For CdS (zinc blende), which volume per atom gives a pressure of -1.1 GPa? A result within 0.4 GPa counts. We find out with r2SCAN0 in VASP 6.6.1. Only a fixed set of settings can be run: 23.319, 24.312, 25.304, 25.8 and 26.296 Å³.

The first run, at 25.304 Å³, gives -0.2 GPa. With the value too high, we look to what we know: a smaller volume means a higher pressure. This points to 25.8 Å³, which gives -1.3 GPa. That is within the tolerance, so the search stops here. To hit exactly -1.1 GPa, interpolation between the runs suggests about 25.710 Å³.